The goal is a mean nearest-neighbour distance of 2.7105 Å for Li3As (Cu3Au type), within 0.0040 Å. We change the thickness of a film with (111) faces and calculate the mean nearest-neighbour distance with PBEsol, using GPAW. Only the settings 4.5, 6.8, 9.1 and 11.4 Å can be used for the runs.

The first run is at 4.5 Å. It gives 2.6403 Å. The first setting was at the edge of the range. Its result is too low. The remaining settings all lie on one side of it. Next comes 9.1 Å, which gives 2.6912 Å. Right direction, too small a step. We continue to 11.4 Å. The result is 2.7109 Å. We are close enough to 2.7105 Å now, so we stop. In total we made three runs.

All runs are collected in the following table, in the order in which they were made.

```
thickness (Å)	mean nearest-neighbour distance (Å)
4.5	2.6403
9.1	2.6912
11.4	2.7109
```